Which of 13 crystals of space group Cmmm has a transverse speed of sound of 1.607 km/s, within 0.100 km/s? Candidates were calculated one at a time using PET-OMat-S in UPET. From earlier calculations, the mean nearest-neighbour distance was available for every candidate:

| candidate | mean nearest-neighbour distance (Å) |
|---|---|
| Al4SbAs2P | 2.6050 |
| VMnO4 | 1.9341 |
| HfW | 2.8460 |
| MnFeNiPt | 2.4525 |
| MoSnS4 | 2.4514 |
| Sc3AlN4 | 2.1870 |
| Ta3VO8 | 2.0174 |
| Ti8CN3 | 2.0841 |
| Mn3Co2PtGe6 | 2.4913 |
| ZrHf2TaN4 | 2.2400 |
| MgNiF4 | 2.0174 |
| ZrHfTi2N4 | 2.2050 |
| CaZn3Pd2 | 2.6756 |

For crystals of space group Cmmm, earlier results indicated that the transverse speed of sound was mostly lower where the mean nearest-neighbour distance was larger. The search made use of this.

VMnO4 was calculated first. Its transverse speed of sound came out at 4.448 km/s.

To bring the value down, a larger mean nearest-neighbour distance was needed. CaZn3Pd2, at 2.6756 Å, was calculated and returned 2.325 km/s.

Too high. The next candidate, HfW, had a larger mean nearest-neighbour distance (2.8460 Å) and gave 1.634 km/s.

This crystal fulfilled the target, 1.607 km/s, and the search ended after three runs.